Finding the biaxial strain in the (010) plane at which Ag2PdO2 (Immm) has the desired strain normal to the plane

Calculations with PET-MAD-S 1.6, run in UPET 0.3.1, are used to find the biaxial strain in the (010) plane that gives Ag2PdO2 (Immm) a strain normal to the plane of 1.51 % within 0.10 %. Only the settings -2, -1, +1 and +2 % are available for runs.

The initial run at −1 % gives a value of 0.78 %.

As a crystal that is stretched in a plane usually gets thinner across it, and the present result is too low, the setting −2 % lies on the appropriate side. Its run gives 1.50 %.

This value meets the tolerance, and no further runs are needed.